Here's a search for the pressure at which KSbF6 (P4_2/mcm) has a minimum direct gap of 5.135 eV (tolerance 0.010 eV). All runs are PBEsol, done in VASP. Runs are limited to 0, 2.5, 5 and 10 GPa, and no other settings are available.

I started at 2.5 GPa and got 5.095 eV. That falls short of the target. To find the direction, the second run is at 0 GPa, giving 5.031 eV. Going by a straight line through the previous two points, the target should be near 4.1 GPa. At 5 GPa, the nearest setting on offer, the result is 5.159 eV. No setting hits the target here. 2.5 GPa and 5 GPa are neighbours, and 5.135 eV lies between their results, but neither lands within the tolerance. The closest is 5 GPa, with 5.159 eV. A straight line between the two results reaches 5.135 eV at about 4.1 GPa.

Here are all the runs described above, in the order I ran them:

| pressure (GPa) | minimum direct gap (eV) |
|---|---|
| 2.5 | 5.095 |
| 0 | 5.031 |
| 5 | 5.159 |